A search for electron affinity among single layers

Which of 12 single layers has an electron affinity of 2.16 eV, within 0.05 eV? The electron affinity is calculated with PBE+D4 in VASP, one candidate at a time.

Here is the band gap for each candidate, taken from earlier calculations.

<table>
<tr><th>candidate</th><th>band gap (eV)</th></tr>
<tr><td>Sb2S3</td><td>0.753</td></tr>
<tr><td>MgCl2</td><td>6.084</td></tr>
<tr><td>Sb2Se3</td><td>0.587</td></tr>
<tr><td>GaInSeS</td><td>1.306</td></tr>
<tr><td>P</td><td>0.734</td></tr>
<tr><td>Bi2Se3</td><td>0.937</td></tr>
<tr><td>InTe</td><td>1.636</td></tr>
<tr><td>InS</td><td>1.901</td></tr>
<tr><td>Bi2S3</td><td>1.140</td></tr>
<tr><td>Bi2Se2S</td><td>0.983</td></tr>
<tr><td>GaTe</td><td>1.555</td></tr>
<tr><td>InSe</td><td>1.644</td></tr>
</table>

Previous results for single layers point to a simple pattern. Where the band gap is larger, the electron affinity is mostly smaller, and the search follows that.

1. First up is InS, which gives 4.50 eV.
2. The result is above the target. Moving to a larger band gap, we try MgCl2 (6.084 eV), which gives 2.14 eV.

This crystal fits the target, and the search ends here.